At which pressure does the minimum direct gap of AlB7N8 (P-6m2) come to 4.979 eV, within 0.020 eV? The following runs with GLLB-SC in GPAW settle this. The relaxation of the structures was carried out with r2SCAN+D3(BJ), before the calculations reported here. Only the settings 0, 1, 2 and 3 GPa can be used for runs.

We start at 0 GPa and obtain 5.459 eV. With the first result too high and the first setting already at the edge of the range, there is only one direction left to search. Running 1 GPa next gives 5.264 eV. A straight line through the last two runs reaches the target at about 2.5 GPa. The nearest setting available is 2 GPa, which gives 5.101 eV. A linear estimate based on the last two runs points to about 2.7 GPa. At 3 GPa, the closest setting available, we obtain 4.971 eV. That is close enough to 4.979 eV to fall within the tolerance, and the search stops after four runs.